Finding the share of Ge replaced by Si that gives Ge3SnO8 (C2/m) a chosen lattice parameter a

Runs with PBE in VASP 6.6.1 are used to find the share of Ge replaced by Si that brings the lattice parameter a of Ge3SnO8 (C2/m) to 9.092 Å, within 0.020 Å. The choice is limited to 0, 33.3, 66.7 and 100 %, since runs are possible only there.

Starting at 100 %, the value is 8.666 Å. Too low at the end of the range: the first run leaves only one side to search. Running 66.7 % next gives 8.768 Å. Right direction, not far enough: the next run, at 0 %, gives 9.101 Å. The search therefore ends, since the result is within the tolerance. By interpolation, the value 9.092 Å itself lies at about 1.8 %.